Selection of a crystal by maximum zone-centre phonon frequency without LO shift from crystals that contain antimony

To find which of 11 crystals that contain antimony reaches a maximum zone-centre phonon frequency without LO shift of 346.6 cm⁻¹ to within 20.0 cm⁻¹, candidates were calculated in turn using SevenNet-0 as implemented in SevenNet 0.13.0.

The following table lists the candidates with their previously known mean atomic masses.

| candidate | structure | mean atomic mass (u) |
|---|---|---|
| W3Sb7 | Im-3m | 140 |
| Zr2AgSbO6 | P4/mmm | 51 |
| Al3Sb2P | I-4m2 | 59 |
| GaSb | wurtzite | 96 |
| Ga3InSb2As2 | Cmm2 | 90 |
| Al3SbAsP | Cm | 51 |
| LiZr2SbO6 | P4/mmm | 41 |
| AuSbTe2 | P3m1 | 143 |
| AlGa2SbN2 | P3m1 | 53 |
| Zr2CuSbO6 | P4/mmm | 46 |
| In7Cu4Sb | R3m | 98 |

Earlier results for crystals that contain antimony show that those with a higher mean atomic mass mostly have a lower maximum zone-centre phonon frequency without LO shift, and this trend guided the choice. The first candidate is LiZr2SbO6, whose maximum zone-centre phonon frequency without LO shift comes out as 763.4 cm⁻¹. As the value is above the target, In7Cu4Sb is chosen next for its higher mean atomic mass of 98 u, and it gives 136.8 cm⁻¹. According to a linear estimate, the target corresponds to a mean atomic mass of about 79 u. The candidate closest to this among those left is Ga3InSb2As2 (90 u), with a result of 195.5 cm⁻¹. A linear estimate from the two latest results places the target near a mean atomic mass of 69 u. The nearest remaining crystal is Al3Sb2P (59 u), which yields 357.2 cm⁻¹. Its result meets the target of 346.6 cm⁻¹ within the tolerance, which identifies it as the crystal sought.